Which biaxial strain in the (001) plane gives Cd2TeSe (P-4m2) the minimum direct gap we want?

Using PW91 in Quantum ESPRESSO 7.5, I look for the biaxial strain in the (001) plane at which the minimum direct gap of Cd2TeSe (P-4m2) equals 0.32 eV, within 0.01 eV. For this exercise, runs are possible at -4.5, -3, -1.5 and 0 % only.

My first run, at 0 %, gives 0.35 eV. Too high on the first run, at a setting that cannot be pushed further: so the remaining candidates all lie on one side. The next run uses −3 % and gives 0.28 eV.

The linear estimate from the last two runs is about −1.3 %. I use −1.5 %, the nearest available setting, which gives 0.32 eV. The result lies within the tolerance, so I am done after three runs.

I summarize the runs described so far in this table, keeping the order in which they were done.

```
strain (%)  minimum direct gap (eV)
0                              0.35
−3                             0.28
−1.5                           0.32
```